Finding the biaxial strain in the (001) plane that gives Si3GeSn2 (Imm2) the mean nearest-neighbour distance we want

The question here is simple: which biaxial strain in the (001) plane gives Si3GeSn2 (Imm2) a mean nearest-neighbour distance of 2.5034 Å, to within 0.0006 Å? We answer it step by step with PET-OMAD-S calculations in UPET 0.3.1. Only the following settings are available for the runs: 0, +0.5, +1 and +1.5 %.

At +0.5 %, the first run comes out at 2.4994 Å. So far the value is too low. Since stretching a crystal usually moves its atoms apart, the next setting to try is +1.5 %, which gives 2.5079 Å. Using a linear estimate based on the last two runs, the target should lie at about +0.97 %. We try +1 %, the nearest available setting, which gives 2.5036 Å. This lies within the tolerance, so the search is finished after three runs.

The runs discussed above are collected in the table below, in the order in which they were carried out.

| strain (%) | mean nearest-neighbour distance (Å) |
|---|---|
| 0.5 | 2.4994 |
| 1.5 | 2.5079 |
| 1 | 2.5036 |